Search over thickness of a film with (0001) faces for the electron affinity of Y2O3 (R-3c)

Target: electron affinity of 0.957 eV for Y2O3 (R-3c), within 0.002 eV. Setting to vary: thickness of a film with (0001) faces. Calculations with HSE06@PBE in GPAW 26.7.0. Crystal structures: relaxed with PBEsol first. The values here were calculated on those. We can compute at 7.5, 10, 12.5 and 14.9 Å and at no other settings.

First calculation at 12.5 Å gives 0.961 eV. Too high. One run does not show which way to go. Second run at 10 Å: 0.988 eV.

Direction was wrong. Other side, 14.9 Å, gives 0.957 eV. This is within the tolerance of the target. The search ends.